The question here is at which biaxial strain in the (0001) plane the mean nearest-neighbour distance of CoPd3Te2Se2 (P3m1) reaches 2.653 Å, within 0.001 Å. We answer it with MACE-MPA-0 calculations in MACE. The available settings are limited to -1.2, 0, +1.2 and +2.4 %.

Our first try is at 0 %, which gives 2.662 Å.

Our current value is too high, and stretching a crystal usually moves its atoms apart. The search therefore moves to −1.2 %, which gives 2.653 Å.

The result is close enough to the target, so we are done after two runs.